# Pressure needed for a given change in volume per atom in NbPI (P-6m2)

Goal: find the pressure at which the change in volume per atom of NbPI (P-6m2) reaches -11.339 %, within 0.300 %. Calculations with rev-vdW-DF2 in VASP. The available settings are 0.5, 1, 1.5 and 2 GPa, and no others can be run.

At 2 GPa the result is -13.044 %. Run one sat at the edge of the available settings and came out too low. With one side left to search, 1.5 GPa is next. Result: -12.279 %.

The last two runs put the target at about 0.89 GPa on a straight line. The closest setting, 1 GPa, gives -11.485 %. This is within tolerance of the target, so the search ends.